The question considered here is which of 13 crystals that contain oxygen reaches an elastic constant C44 of 33.53 GPa to within 2.00 GPa. Calculations in SevenNet with SevenNet-0 address it, candidate by candidate.

The following table lists the formation energy of the candidates, taken from earlier calculations.

```
candidate	formation energy (eV/atom)
YAlO3 (R3m)	-3.228
Cd5S4O (I-4m2)	-0.685
Ba3Hf2TaO9 (P4/mmm)	-3.252
Li4TaNb2BiO12 (R3)	-2.235
MgZn2CdO4 (P-42m)	-1.632
La2YScO6 (P-3m1)	-3.192
Ca3SnO (Pm-3m)	-1.667
LiHf2InO6 (R3)	-2.822
TiPbTeO2 (P4/mmm)	-1.250
Al3BiO6 (R3)	-2.472
Zn2Al3InO8 (R-3m)	-2.329
LaCe2O3 (P-3m1)	-2.900
Mg2HfSiO6 (R3)	-2.921
```

Among crystals that contain oxygen, a higher formation energy has generally been found to accompany a lower elastic constant C44 in earlier results. The selection of candidates is guided accordingly.

As the first candidate, Zn2Al3InO8 is calculated, yielding an elastic constant C44 of 64.02 GPa.

Since the result exceeds the target, the next candidate is chosen with a higher formation energy. This is TiPbTeO2, with a formation energy of -1.250 eV/atom, and its calculation yields 4.66 GPa.

A straight line through the last two results places the target at a formation energy of about -1.775 eV/atom. Of the remaining candidates, Ca3SnO comes nearest, with -1.667 eV/atom, and it gives 34.47 GPa.

The deviation from the target lies within the tolerance. This crystal is accordingly the one sought, found after three runs.